We want the biaxial strain in the (11-20) plane at which HfMoN2 (P-6m2) has a density of 11.72 g/cm³, give or take 0.01 g/cm³. I used PBEsol in VASP 6.6.1 to find it. I can only run it at 0, +0.5, +1 and +1.5 %.

Starting at 0 %, I got 11.92 g/cm³. Right now the value is too high. Since stretching a crystal usually lowers its density, I moved to +1 %. The value there is 11.78 g/cm³. Drawing a straight line through the last two points puts the target near +1.43 %. The nearest setting I can use is +1.5 %. It gives 11.72 g/cm³. That result meets the target within the tolerance. No further runs are needed.